# Dependence of the volume per atom of Al3InN4 (Cm) on strain along [010] under uniaxial stress, with a search for a set value

The aim is to find the strain along [010] under uniaxial stress that brings the volume per atom of Al3InN4 (Cm) to 11.709 Å³ within 0.020 Å³, using PBEsol calculations performed in VASP 6.6.1. The available runs are restricted to the settings -3, -1.5, 0, +1.5 and +3 %.

The initial run is made at 0 % and gives 11.633 Å³.

It is known that stretching a crystal usually gives it more volume. With the present value too low, the appropriate next setting is +1.5 %, and it gives 11.713 Å³. The value is within the tolerance of the target, so the search stops here, after two runs in total.